At which share of Ag replaced by In does the volume per atom of LiAg3 (Cu3Au type) reach 17.055 Å³, within 0.300 Å³? Calculations with PET-OMat-S in UPET answer this. Runs can only be done at 0, 66.7, 83.3 and 100 %.

A first run at 100 % gives 23.969 Å³.

The result of the first run, taken at an end of the available settings, is too high. This leaves the settings on one side only. With 66.7 %, the calculation gives 20.445 Å³.

The last step went the right way but not far enough. The next run, further on at 0 %, gives 17.048 Å³.

The target is met at 0 %, where the value is 17.048 Å³. The search needed three runs.